# Finding the biaxial strain in the (100) plane that gives Si14GePb (P-42m) a target mean nearest-neighbour distance

Runs with PBEsol in VASP are to find the biaxial strain in the (100) plane at which the mean nearest-neighbour distance of Si14GePb (P-42m) is 2.397 Å, within 0.002 Å. The settings are limited to -2, -1, 0, +1 and +2 %.

The first setting, 0 %, gives 2.378 Å.

Value too low. Because stretching a crystal usually moves its atoms apart, the search moves to +2 %. Result: 2.397 Å. That meets the target of 2.397 Å within tolerance after two runs. Search complete.